The aim is to find the strain along [1-100] under uniaxial stress at which the volume per atom of ZnS (R3m) reaches 19.328 Å³, within 0.020 Å³. Calculations with r2SCAN in the unnamed plane-wave code are used to answer this. Runs can be performed at -4.5, -3, -1.5 and 0 %, and at no settings in between.

A first calculation at -4.5 % returns 19.209 Å³. At this point the result is too low. It is known that stretching a crystal usually gives it more volume. This points the search toward -3 %, where the value is 19.335 Å³. Since this falls within the tolerance, the search is finished. If one interpolates between the runs, 19.328 Å³ is obtained exactly at approximately -3.08 %.